Determination of the biaxial strain in the (100) plane that gives VZn2Al (P4/mmm) a prescribed mean nearest-neighbour distance

The mean nearest-neighbour distance of VZn2Al (P4/mmm) depends on the biaxial strain in the (100) plane. The setting at which it reaches 2.644 Å, within 0.003 Å, is located here by calculations with PBE in GPAW. Only the settings -3, -2, -1 and 0 % are accessible to calculation.

A first calculation at 0 % yields 2.693 Å. The value obtained so far is too high. Since stretching a crystal usually moves its atoms apart, the next run is made at −1 %, which gives 2.689 Å. The last step went in the right direction but not far enough. The next run, at −3 %, gives 2.642 Å. This result agrees with the target of 2.644 Å within the tolerance, and the search ends after three runs. Interpolated between the runs, the exact target of 2.644 Å lies at approximately −2.91 %.